**Search over pressure for the lattice parameter c of BaCaHfTiO6 (I-4)**

At which pressure does BaCaHfTiO6 (I-4) have a lattice parameter c of 7.984 Å? Tolerance 0.005 Å. Runs use PET-OMAD-S+D3(BJ) in UPET 0.3.1. We can compute at 0, 2.5, 5, 7.5 and 10 GPa and at no other settings.

Started at 0 GPa. Result: 8.044 Å. So far the value is too high. We know that pressure usually shortens the lattice parameters. That points to 5 GPa, which gives 7.993 Å. Closer, still short. Further to 7.5 GPa. Result: 7.970 Å. No setting meets the target. The target of 7.984 Å lies between the results for 5 GPa and 7.5 GPa. Neither result is within the tolerance. The closest is 5 GPa, with 7.993 Å. A straight line between the two results reaches 7.984 Å at about 6.0 GPa.